**Matching a wanted minimum direct gap across crystals of space group R3m**

The task: find one of 16 crystals of space group R3m whose minimum direct gap is 3.8 eV, within 0.1 eV. We calculate candidates one by one with PBEsol in CP2K 2026.2.

We already know the mean nearest-neighbour distance of every candidate from earlier calculations. Here they are.

```
candidate  mean nearest-neighbour distance (Å)
TiSnPb2O6                               2.0998
Tl3AsS3                                 2.6096
LiCNO                                   1.4433
BaSrTi2O6                               2.0606
AlGaAsP                                 2.4033
Si11Ge3                                 2.3740
GaAlP2                                  2.3714
PbTiO3                                  2.0215
Si3Ge                                   2.3742
GeSnTeS                                 2.8352
PbZrO3                                  2.1261
YNbNi2Sn2                               2.5606
CdAl2O4                                 1.9153
GaAlAs2                                 2.4739
GaAlSb2                                 2.6807
AlBN2                                   1.6482
```

We draw on earlier results for crystals of space group R3m. In these, a larger mean nearest-neighbour distance mostly means a smaller minimum direct gap. That steers the choice. Tl3AsS3 goes first. It gives 0.6 eV. This is too low. So we pick a crystal with a smaller mean nearest-neighbour distance: AlBN2, with 1.6482 Å. It gives 3.8 eV. That matches the target of 3.8 eV, and we stop here after two runs.